To find the biaxial strain in the (001) plane at which Rb2Ca2SbAs (P4mm) has a volume per atom of 37.97 Å³ (within 0.03 Å³), I did a series of MACE-MPA-0 runs with MACE. The set-up only allows runs at 0, +0.5, +1 and +1.5 %, so I can't check any intermediate values.

Starting at +1 %, I obtained 37.77 Å³. So far the value had come out too low. As stretching a crystal usually gives it more volume, the sensible next step was +1.5 %, and that run gave 37.96 Å³. That falls within the tolerance, so no further runs were needed.